This search covers 12 crystals of space group P-6m2. The target elastic constant C33 is 137.80 GPa, within 20.00 GPa. Candidates are calculated one after the other with r2SCAN in VASP 6.6.1. The formation energy of every candidate is known from earlier calculations:

| candidate | formation energy (eV/atom) |
|---|---|
| BaAlGa | -0.44 |
| BaAlGe | -0.57 |
| SiSn | 0.13 |
| Sn2SbBr | -0.24 |
| Sc2CuAgO4 | -2.58 |
| Ga2CuAgO4 | -1.49 |
| Y4As2S3 | -1.91 |
| Al2CuAgO4 | -2.28 |
| BaAlSn | -0.57 |
| KPb2PCl2 | -1.07 |
| BaAlSi | -0.47 |
| CuAgBi2O4 | -0.86 |

For crystals of space group P-6m2, earlier results link formation energy and elastic constant C33. A higher formation energy mostly comes with a lower elastic constant C33. The choice below follows this.

Run 1 is for Al2CuAgO4. It gives 549.47 GPa. Above the target. Next candidate: Sn2SbBr, with a higher formation energy of -0.24 eV/atom. Result: 62.16 GPa. The last result is too low, so the search moves to a lower formation energy. BaAlGe (-0.57 eV/atom) gives 75.78 GPa. A linear estimate places the target near a formation energy of -2.07 eV/atom. The next candidate is Y4As2S3 (-1.91 eV/atom), the closest of those remaining, with a result of 138.95 GPa. It meets the target of 137.80 GPa within the tolerance. The search stops after four runs.